The target is a transverse strain of 0.93 % for SrCaMn2Bi4 (P4mm), with a tolerance of 0.09 %. The setting varied is strain along [100] under uniaxial stress, and each point is calculated with PBEsol in SIESTA. The accessible settings are limited to -2.4, -1.2, +1.2 and +2.4 %.

The first run, at +1.2 %, gives -0.44 %. The value so far is too low. Since a crystal that is stretched in one direction usually shrinks across it, the next run uses -2.4 %, which gives 0.90 %. With the result this close to 0.93 %, within the tolerance, no further runs are needed. The search took two runs.